Screening crystals of space group P3m1 that contain sulfur for a target minimum direct gap

Which of 12 crystals of space group P3m1 that contain sulfur has a minimum direct gap of 1.0 eV, to within 0.1 eV? Each candidate is calculated in turn with r2SCAN in Quantum ESPRESSO. Structural relaxation was carried out separately, with PBEsol, before these values were calculated.

For each candidate, the mean atomic mass is known in advance:

| candidate | mean atomic mass (u) |
|---|---|
| LiAlS2 | 25 |
| Cd2HgS3 | 87 |
| KLiS2 | 28 |
| MgHgS2 | 72 |
| CdZnS2 | 60 |
| ScCuS2 | 43 |
| CdHgS2 | 94 |
| MgCdHgS3 | 72 |
| RbLiS2 | 39 |
| NaLiS2 | 24 |
| ZnCd2S3 | 64 |
| MgCd2S3 | 58 |

For crystals of space group P3m1 that contain sulfur, previous results suggest that the minimum direct gap is mostly smaller when the mean atomic mass is higher, and the candidates are chosen with this in mind. The first calculation, for RbLiS2, gives a minimum direct gap of 1.8 eV. This is too high, so a crystal with a higher mean atomic mass is tried next: MgHgS2, whose mean atomic mass is 72 u. It gives 1.0 eV. This crystal is therefore the one that was looked for, and no further candidates need checking.